We search 12 crystals that contain cadmium for a band gap of 0.361 eV, within 0.060 eV, calculating one candidate at a time with r2SCAN in VASP. Below we list the mean atomic mass of the candidates, known beforehand.

| candidate | mean atomic mass (u) |
|---|---|
| CdS (P3m1) | 72.2 |
| CsRbCd2Br6 (Fm-3m) | 92.3 |
| MgCd5Te6 (C2/m) | 112.7 |
| CdHg5Se6 (P31m) | 132.4 |
| CrCdTe2 (R3m) | 104.9 |
| ZnCdHg2Se2S2 (Pmm2) | 100.1 |
| Cd2SiGeAs4 (I-4) | 78.2 |
| CdHgTeSe (Pm) | 129.9 |
| CdP4 (P2_1/c) | 47.3 |
| ZnCdO2 (Pmc2_1) | 52.4 |
| Mg2Cd4Te5S (Cm) | 97.4 |
| Ga4CdSb4Se (R3m) | 95.7 |

Earlier results on crystals that contain cadmium point to a trend: where the mean atomic mass is higher, the band gap is mostly smaller. This trend guides the choice. The first candidate is Mg2Cd4Te5S. It gives 1.574 eV. The value is too high. Next comes CdHg5Se6, whose mean atomic mass of 132.4 u is higher, and it gives 0.000 eV. The last two results, on a straight line, place the target at a mean atomic mass near 124.4 u. CdHgTeSe lies closest with 129.9 u and gives 0.000 eV. We need a higher value, so we choose MgCd5Te6, with a lower mean atomic mass of 112.7 u. Its result is 0.000 eV. The value is too low. Next comes ZnCdHg2Se2S2, whose mean atomic mass of 100.1 u is lower, and it gives 0.389 eV. With this crystal the search is complete after five runs, since it is the one we are looking for.